Point defects in crystals that contain sulfur: selection by change in volume per atom

Which of 10 point defects in crystals that contain sulfur has a change in volume per atom of 1.6 %, within 0.1 %? To answer this, the change in volume per atom is calculated for one candidate at a time with vdW-DF3-opt1 in Quantum ESPRESSO.

Known from earlier calculations, the distance to the site's neighbours of the candidates is as follows.

<table>
<tr><th>candidate</th><th>crystal structure</th><th>defect</th><th>mean distance to neighbours (Å)</th></tr>
<tr><td>Bi2S2O</td><td>P4/nmm</td><td>12.5% P</td><td>2.5944</td></tr>
<tr><td>Cu2ZnSnS4</td><td>I-42m</td><td>Ti-doped, cell of 40 atoms</td><td>2.3017</td></tr>
<tr><td>WS2</td><td>P6_3/mmc</td><td>Si-doped, cell of 24 atoms</td><td>2.3523</td></tr>
<tr><td>ZnHg3Se2S2</td><td>Pmm2</td><td>Br-doped, cell of 32 atoms</td><td>2.8901</td></tr>
<tr><td>NbS3</td><td>P-1</td><td>12.5% Zr</td><td>2.6170</td></tr>
<tr><td>Zn2In2S5</td><td>R3m</td><td>Cd-doped, cell of 36 atoms</td><td>2.5035</td></tr>
<tr><td>CuInS2</td><td>I-42d</td><td>Hf-doped, cell of 32 atoms</td><td>2.4251</td></tr>
<tr><td>ZnCd6Se3S4</td><td>R3m</td><td>As-doped, cell of 42 atoms</td><td>2.5778</td></tr>
<tr><td>HgS</td><td>zinc blende</td><td>Cl-doped, cell of 32 atoms</td><td>2.8717</td></tr>
<tr><td>MoS2</td><td>P6_3/mmc</td><td>K-doped, cell of 24 atoms</td><td>2.7290</td></tr>
</table>

Previous results show a trend within point defects in crystals that contain sulfur: a larger distance to the site's neighbours mostly goes with a larger change in volume per atom. The search uses this to choose. First in line is NbS3 with 12.5% Zr. Its calculated change in volume per atom is -0.6 %. The value is below the target. Moving to a larger distance to the site's neighbours, the search turns to Br-doped ZnHg3Se2S2 (2.8901 Å), which gives 1.6 %. Since its value falls within the tolerance, this crystal is the one sought.